The task is to find, among 14 point defects in crystals that contain sulfur, a crystal with a change in volume per atom of 1.27 %, give or take 0.10 %. Calculations with SevenNet-l3i5+D3(BJ), carried out in SevenNet 0.13.0, are made for one candidate after another. Earlier calculations give the distance to the site's neighbours of each candidate, and these values are listed in the table below.

```
candidate,crystal structure,defect,mean distance to neighbours (Å)
WMoTeS3,P3m1,"Bi-doped, cell of 24 atoms",2.98
WMo3Se4S4,R3m,"Sb-doped, cell of 24 atoms",2.71
ZnGa2S4,P-42m,"P-doped, cell of 28 atoms",2.31
Al2Ga2Se3S,P3m1,"Cl-doped, cell of 48 atoms",2.56
Mg3Se2S,I-4m2,10% Sb,2.68
GaIn3Se2S2,Pm,12.5% Br,2.81
Sn2Se3S,P3m1,"P-doped, cell of 24 atoms",2.59
MgZn2CdS4,Amm2,"In-doped, cell of 32 atoms",2.50
In4Se3S,P3m1,8.33% Br,2.85
ZrHf3Se5S3,P3m1,"Sc-doped, cell of 36 atoms",2.62
Mo2Se3S,P3m1,"P-doped, cell of 36 atoms",2.43
Hf2Se3S,P3m1,"Ta-doped, cell of 24 atoms",2.56
Al4TeSeS2,P3m1,"Cl-doped, cell of 32 atoms",2.50
SnSeS,P3m1,"Br-doped, cell of 27 atoms",2.90
```

For point defects in crystals that contain sulfur, earlier results suggest that the distance to the site's neighbours and the change in volume per atom tend to rise together: a larger distance to the site's neighbours mostly comes with a larger change in volume per atom. This guides the choice of candidates.

We start with Sc-doped ZrHf3Se5S3, for which the calculation gives −0.23 %.

That result is too low, so a crystal with a larger distance to the site's neighbours comes next: In4Se3S with 8.33% Br, whose distance to the site's neighbours is 2.85 Å. It gives 0.34 %.

Because the last value is too low, the next candidate should have a larger distance to the site's neighbours. Bi-doped WMoTeS3, at 2.98 Å, is chosen and yields 1.23 %.

This crystal is therefore the one the search was looking for.